I look for an electronic permittivity of 4.637, within 0.200, among 9 crystals of space group I-4. Each candidate is calculated separately with PBEsol in VASP 6.6.1. Each candidate's band gap, taken from earlier calculations, is shown below.

| candidate | band gap (eV) |
|---|---|
| ZrHfTi2O8 | 3.2 |
| BaSrCaWO6 | 3.0 |
| ZrHfTiSiO8 | 3.1 |
| ZnAl2Se4 | 2.2 |
| YTaSi2O8 | 3.4 |
| LiBePS4 | 2.6 |
| GaAsS4 | 1.5 |
| ScPO4 | 5.2 |
| AlPO4 | 5.7 |

I rely on a trend seen in earlier results for crystals of space group I-4: a larger band gap usually means a lower electronic permittivity. ScPO4 comes first. It gives 2.292. Too low a result was obtained, and the next candidate, ZrHfTi2O8, was picked for its smaller band gap of 3.2 eV. Its result is 5.977. A straight line through the last two results puts the target at a band gap of about 3.9 eV. Of those left, YTaSi2O8 comes nearest, at 3.4 eV. It gives 4.585. This is the crystal I was looking for.